Search for the shear strain between [1-100] and [11-20] that brings the band gap of Si4SnC5 (P3m1) to 0.870 eV, within 0.010 eV. The values are calculated with PW91 in PySCF. The atomic positions and cells were relaxed with PBE before this step. Only the following settings are available: 0, +1.12, +2.25 and +3.38 %.

The first run is at +3.38 %. It gives 0.764 eV. A value that is too low at an end setting leaves one direction open. The search takes that direction. +2.25 % gives 0.863 eV. The target was 0.870 eV. This result is within the tolerance, so the search ends.